The question is at which biaxial strain in the (11-20) plane the density of Bi4Se3 (R-3m) reaches 8.443 g/cm³, within 0.010 g/cm³. Calculations with PET-OMat-S+D3(BJ) in UPET 0.3.1 answer it. Runs are available only at the following settings: 0, +1, +2 and +3 %.

The first run, at 0 %, gives 8.524 g/cm³. The value so far is too high. It is known that stretching a crystal usually lowers its density. The next setting is chosen on the side this points to. That setting is +1 %. It gives 8.440 g/cm³. This is close enough to the target. No further runs are needed. A value of exactly 8.443 g/cm³ is expected near +0.96 %, by interpolation between the runs.